Matching a prescribed elastic constant C13 within a set of crystals of space group I-4m2

The question here is which of 12 crystals of space group I-4m2 has an elastic constant C13 of 111 GPa, within 4 GPa. The elastic constant C13 is calculated for one candidate at a time with PET-MAD-S 1.6 in UPET. Earlier calculations give the mean nearest-neighbour distance of each candidate, as listed below.

```
candidate   mean nearest-neighbour distance (Å)
ZnCd2Te3                                  2.749
MgZn4O5                                   1.970
ZnCd2Se3                                  2.562
ZnCd2S3                                   2.446
Hf3W2C5                                   2.080
AlGa4P5                                   2.361
Si3GeC2                                   1.988
Ga5Sb4As                                  2.607
AlIn2Sb2P                                 2.632
GaB2P3                                    2.055
AlGa2As3                                  2.455
Zn3Be2Se4S                                2.322
```

For crystals of space group I-4m2, earlier results indicate that a larger mean nearest-neighbour distance usually comes with a lower elastic constant C13. The search uses this as a guide.

With ZnCd2Te3 as the first candidate, the result is 34 GPa. Too low a result points to a smaller mean nearest-neighbour distance, and Zn3Be2Se4S, at 2.322 Å, is calculated next, yielding 52 GPa. With the value too low, MgZn4O5 follows, having a smaller mean nearest-neighbour distance of 1.970 Å. It gives 129 GPa. According to a linear estimate from the last two results, the target lies at a mean nearest-neighbour distance of about 2.052 Å. Among those left, GaB2P3 is nearest (2.055 Å) and gives 79 GPa. The last two results, joined by a straight line, point to a mean nearest-neighbour distance of about 2.001 Å. With 1.988 Å, Si3GeC2 comes closest of the remaining candidates. Its result is 109 GPa. With this result inside the tolerance, the search among crystals ends after five runs.